At which biaxial strain in the (010) plane does the in-plane stress of Ba3B2As4 (P2_12_12_1) reach 0.480 GPa, within 0.100 GPa? We answer this with PBEsol calculations in the unnamed plane-wave code. The choice of setting is limited to -2, -1, +1 and +2 %.

First run: -1 %, giving -0.502 GPa. The current result is too low. It is known that more stretching needs more tensile stress. This points to +1 %, which gives 0.457 GPa. This lies within the tolerance. The search stops here, after two runs.